## Solving for the biaxial strain in the (001) plane at which Mg4Te2SeS (P-42m) reaches a target strain normal to the plane

We seek the biaxial strain in the (001) plane at which Mg4Te2SeS (P-42m) has a strain normal to the plane of 1.4 %, within 0.1 %. The calculations use SCAN in VASP. The available settings are -1, -0.5, +0.5 and +1 %. No others can be used.

The first run is at +1 %. It gives -1.4 %. The value so far is too low. We know that a crystal that is stretched in a plane usually gets thinner across it. The next setting is therefore +0.5 %. It gives -0.7 %. The linear estimate from the last two runs is about -1.00 %. We run the nearest setting, -1 %. The result is 1.4 %. This is within the tolerance. The search ends.